The question was which of 13 films that contain antimony had an ionisation energy of 4.63 eV, within 0.03 eV. The ionisation energy was calculated for one candidate at a time with PBE in CP2K. Structural relaxation had been done beforehand with PBEsol.

The band gap of each candidate, known from earlier calculations, was as follows.

\begin{tabular}{lrrr}
\hline
candidate & crystal structure & film & band gap (eV) \\
\hline
Ga5SbAs2P2(100) & I-4m2 & 4.0 Å & 0.784 \\
BaTaSbO6(11-20) & P312 & 5.4 Å & 2.539 \\
ScGe2SbTe5(010) & Cm & 8.9 Å & 0.252 \\
GaInSbP(11-20) & R3m & 4.2 Å & 1.431 \\
In5SbAs2P2(100) & I-4m2 & 8.6 Å & 0.724 \\
Ga2In3Sb5(100) & C2 & 10.1 Å & 0.808 \\
VGe2Sb(11-20) & R3m & 3.6 Å & 0.312 \\
Al6SbAs3P2(10-10) & P31m & 12.0 Å & 1.576 \\
Al3Ga2Sb5(100) & C2 & 14.5 Å & 0.388 \\
GaInSbAs(11-20) & R3m & 4.3 Å & 1.252 \\
Al2GaSb3(010) & Cm & 19.6 Å & 0.568 \\
VSbTe4(100) & Pmn2\_1 & 3.6 Å & 0.608 \\
Al2SbAs(11-20) & P3m1 & 6.3 Å & 0.545 \\
\hline
\end{tabular}

The search was guided by a trend seen earlier for films that contain antimony: where the band gap was larger, the ionisation energy was mostly higher as well.

1. GaInSbP(11-20) was calculated first. Its ionisation energy was 5.05 eV.
2. To bring the value down, Ga5SbAs2P2(100) was calculated next, its band gap being 0.784 eV and thus smaller. The result was 4.61 eV.

The search ended here, since this was the crystal that had been sought.